### Which of the crystals of space group Amm2 has the desired bulk modulus?

Among 11 crystals of space group Amm2, I looked for one with a bulk modulus of 203 GPa (within 7 GPa), calculating candidates one by one with PET-OMat-S in UPET.

The table below gives the volume per atom of the candidates, taken from earlier calculations.

| candidate | volume per atom (Å³) |
|---|---|
| Ni5IrWMo | 12.4 |
| Fe3Co5B4 | 8.8 |
| Cd3HgTeSeS2 | 29.7 |
| Al4SbAsP2 | 23.7 |
| Zn2CdNiO4 | 14.0 |
| VWSi2Ge2 | 14.2 |
| ZrTiCr2Fe2 | 13.7 |
| Al11Cd | 17.2 |
| Y3Sc3FeP2 | 21.1 |
| Ta2Co4Si3Ge | 13.1 |
| Ni2CuAg3Sn2 | 16.4 |

Earlier results for crystals of space group Amm2 show that those with a larger volume per atom mostly have a lower bulk modulus, and this is used to guide the choice of candidates. For the first candidate, ZrTiCr2Fe2, the bulk modulus comes out as 146 GPa. Too low, so Fe3Co5B4 was next, as its volume per atom of 8.8 Å³ is smaller. The result was 242 GPa. A linear estimate from the last two results points to a volume per atom near 10.8 Å³. The closest remaining candidate is Ni5IrWMo, at 12.4 Å³, which gives 245 GPa. The rule of thumb failed for Ni5IrWMo, whose result lies further from the target. Clearly the volume per atom is not the only influence. Since the result is above the target, I chose a crystal with a larger volume per atom, namely Ta2Co4Si3Ge (13.1 Å³), which gave 198 GPa. This crystal is therefore the one that was sought.